## Screening crystals of space group P6_3/mmc by formation energy

Which of 12 crystals of space group P6_3/mmc has a formation energy of -1.71 eV/atom, within 0.09 eV/atom? Candidates are calculated one at a time, using LDA in the unnamed plane-wave code.

Earlier calculations give the mean nearest-neighbour distance of each candidate:

| candidate | mean nearest-neighbour distance (Å) |
|---|---|
| LiGaO2 | 1.8010 |
| Cr3Ge | 2.4344 |
| LiInO2 | 1.8543 |
| In3Ni | 2.5475 |
| Mn3Pt | 2.3804 |
| VC | 1.9631 |
| LiAlO2 | 1.7755 |
| PbSbS2 | 2.7206 |
| Ru3Ge | 2.6084 |
| BaMg2 | 3.3233 |
| Na2MgZn | 2.9211 |
| BaVS3 | 2.5218 |

Earlier results cover crystals of space group P6_3/mmc. In these, the formation energy is mostly higher where the mean nearest-neighbour distance is larger. The search uses this as a guide.

The search starts with Ru3Ge. The result is 0.12 eV/atom.

The result exceeds the target. So the search moves to a smaller mean nearest-neighbour distance, picking LiGaO2 (1.8010 Å). The result is -2.08 eV/atom.

A straight line through the last two results puts the target at a mean nearest-neighbour distance of about 1.9368 Å. Of the remaining candidates, VC comes nearest, at 1.9631 Å. It gives -0.38 eV/atom.

By a linear estimate, the target lies near a mean nearest-neighbour distance of 1.8363 Å. The next candidate is LiInO2 (1.8543 Å), the closest left. It gives -1.88 eV/atom.

The target of -1.71 eV/atom was not reached. The results point to a mean nearest-neighbour distance between 1.8543 Å and 1.9631 Å for the wanted crystal. This follows from the rule that guided the search. No untried candidate has a mean nearest-neighbour distance in that window. The best result was -1.88 eV/atom, for LiInO2.